Calculations with SevenNet-0, done in SevenNet 0.13.0, are used to find the strain along [001] under uniaxial stress at which the uniaxial stress of TiMnZnO4 (Imma) comes to 0.749 GPa, within a tolerance of 0.200 GPa. For reference, the available settings are -1.5, -0.75, +0.75 and +1.5 %, and no others.

The first run, at -1.5 %, gives -1.526 GPa. The value so far is too low. Since more stretching needs more tensile stress, the next run moves to -0.75 %, which gives -0.780 GPa. From the last two runs, a linear estimate gives roughly +0.79 %. The next run is at +0.75 %, the nearest available setting, with a result of 0.841 GPa. With this, the target of 0.749 GPa is reached within the tolerance, and no further runs are needed.